## Setting the electronic permittivity of KNbO3 (R3m) by varying the biaxial strain in the (0001) plane

At which biaxial strain in the (0001) plane does the electronic permittivity of KNbO3 (R3m) reach 5.423, within 0.020? Calculations with LDA in Quantum ESPRESSO answer this. All calculations start from structures that had been relaxed with r2SCAN. Runs can only be done at -2, -1, 0, +1 and +2 %. Nothing in between is available.

The search begins at -2 %, with a result of 5.500.

With the first run at an extreme setting giving too high a value, there was only one way to go, and -1 % was run next, giving 5.423.

This meets the tolerance, which ends the search after two runs.